# Picking out a crystal with the right effective electron mass from crystals of three elements

Among 13 crystals of three elements, we look for one whose effective electron mass comes to 0.16 mₑ, allowing 0.02 mₑ either way. We calculate the effective electron mass with PBE+D3 in SIESTA, one crystal at a time.

For each candidate, the band gap is already known from earlier calculations. The table that follows lists them.

| candidate | band gap (eV) |
|---|---|
| Mg4TeS3 (Pm) | 2.14 |
| Rb4ClF3 (Pm-3m) | 5.02 |
| CsNaF2 (P4/mmm) | 3.99 |
| BaIF (P4/nmm) | 4.21 |
| Rb4Cl3F (Pm-3m) | 4.43 |
| ZnCd3P8 (C222) | 0.67 |
| BaClF (P4/nmm) | 5.87 |
| NaLaO2 (R-3m) | 4.03 |
| MgZnF4 (I4_1/amd) | 4.63 |
| Si3SnO8 (P2) | 3.23 |
| AlGa4As5 (I-4) | 0.66 |
| Ag3BiO3 (R3c) | 1.46 |
| CaZn2P2 (P-3m1) | 0.93 |

Earlier calculations on crystals of three elements show a trend that guides our choice: crystals of this kind with a larger band gap mostly have a larger effective electron mass.

To begin, we calculate AlGa4As5 and obtain an effective electron mass of 0.04 mₑ. Too low, so next comes Ag3BiO3 with a larger band gap of 1.46 eV, giving 1.25 mₑ. If we draw a straight line through the last two results, it reaches the target at a band gap of roughly 0.74 eV. The closest remaining candidate is ZnCd3P8 (0.67 eV), which gives 0.28 mₑ. The search has now run its course without finding the crystal it was looking for. Based on the results and the rule we followed, the band gap of that crystal should lie between 0.66 eV and 0.67 eV. The remaining candidates all lie outside this range. For reference, the closest result was that of AlGa4As5, at 0.04 mₑ.